Runs with r2SCAN in the unnamed code search for the pressure that brings the electron mean free path at 300 K of Mg (hcp) to 34.66 nm, within 0.40 nm. The available settings are 0, 2, 4, 6 and 8 GPa, and nothing in between can be run.

At 0 GPa, the first result is 26.93 nm.

Already at an end of the range, the first run gave a value that is too low. That leaves settings on one side only. Next is 4 GPa, which gives 31.20 nm.

The last two results, joined by a straight line, point to about 7.2 GPa. At 8 GPa, the closest setting, the value is 34.58 nm.

That is within the tolerance of the target, so the search ends.